Runs with LDA in GPAW 26.7.0 are used to find the biaxial strain in its plane at which the electron affinity of InSe (single layer) equals 4.02 eV within 0.01 eV. Calculations are available only at the following settings: 0, +1, +2 and +3 %.

We start at 0 % and obtain 3.94 eV. Starting at an extreme setting gave a value below the target. The remaining candidates therefore all lie on one side, and +2 % is tried next. The result is 4.02 eV. The search is complete, since the result now meets the target of 4.02 eV within the tolerance. It used two runs.